# Search over share of Pb replaced by Ge for a chosen volume per atom of Pb4Te2SeS (Pmm2)

Target: a volume per atom of 26.090 Å³ for Pb4Te2SeS (Pmm2), within 0.300 Å³. Calculations with SevenNet-l3i5 in SevenNet search over share of Pb replaced by Ge. Runs can be made at 0, 25, 50, 75 and 100 % and at no other settings.

The search starts at 75 % and gets 27.515 Å³.

One run cannot tell which way lowers the value. A run at 50 % gives 29.283 Å³.

On a straight line through the last two points, the target lies at about 95 %. A run at the nearest setting, 100 %, gives 26.098 Å³.

The run at 100 % lands within tolerance: 26.098 Å³. Total: three runs.